The search ran over 10 crystals that contain zinc, looking for a minimum direct gap of 1.19 eV within 0.10 eV. Candidates were calculated one after another with revPBE+D3(BJ) in GPAW 26.7.0. Before any of this, the crystal structures had been relaxed with PBEsol.

For every candidate the mean atomic mass was on hand from the start, listed in the table below.

```
candidate   structure  mean atomic mass (u)
MgZnO2           P3m1                  30.4
MgZn2CdSe4       P3m1                  72.9
ZnHgSnTe3        Imm2                 127.9
ZnP4         P4_12_12                  37.9
MgZnO2           Pmmn                  30.4
ZnSiO3            R-3                  28.3
MgZn2CdO4        P3m1                  41.4
Mg2Zn3O5         Imm2                  32.5
ZnSiO3           Ibam                  28.3
MgZn2CdS4        P3m1                  49.5
```

Among crystals that contain zinc, earlier results showed a higher mean atomic mass mostly going with a smaller minimum direct gap, and that guided which candidate we picked.

The first candidate was ZnSiO3 (Ibam), and its minimum direct gap came out as 3.75 eV. That was too high, so the next crystal had a higher mean atomic mass. It was MgZn2CdSe4, with 72.9 u, and it gave 1.20 eV. That result met the target, and we were done after two runs.